# Pressure as a route to a target lattice parameter c in ZnCdSe2 (P-4m2)

Calculations with PET-OMat-S in UPET serve to find the pressure that brings the lattice parameter c of ZnCdSe2 (P-4m2) to 5.9347 Å, to within 0.0100 Å. Calculations are available only at 0, 2, 4 and 6 GPa, so the answer must be chosen from these settings.

The search begins at 4 GPa with a value of 5.9064 Å. It is known that pressure usually shortens the lattice parameters. The present value is too low, so the search moves to 0 GPa and obtains 6.0272 Å.

The target lies between the results at 0 GPa and 4 GPa, so the next run is at 2 GPa, between them. It gives 5.9615 Å. Neither 2 GPa nor 4 GPa reaches 5.9347 Å within the tolerance, although their results enclose it and the two settings are neighbours. The better of them is 2 GPa, giving 5.9615 Å. A straight line between their results meets the target at about 3.0 GPa.